Using GPAW 26.7.0 with PBEsol+D3(BJ), runs at several settings were made to find the thickness of a film with (111) faces at which the band gap of CdF2 (fluorite) is 2.82 eV, within 0.01 eV. These calculations start from crystal structures which had been relaxed with PBE beforehand. Only the settings 9.5, 12.7, 15.9 and 19 Å were available for the runs.

At 12.7 Å, the first calculation gives 2.89 eV. The result is above the target, but with only one run it is not clear in which direction to change the setting, so I ran a second calculation at 15.9 Å, giving 2.85 eV.

Because the last step was in the right direction but too small, 19 Å was tried next, further along, and it gives 2.82 eV. That is within the tolerance, so this run concluded the search.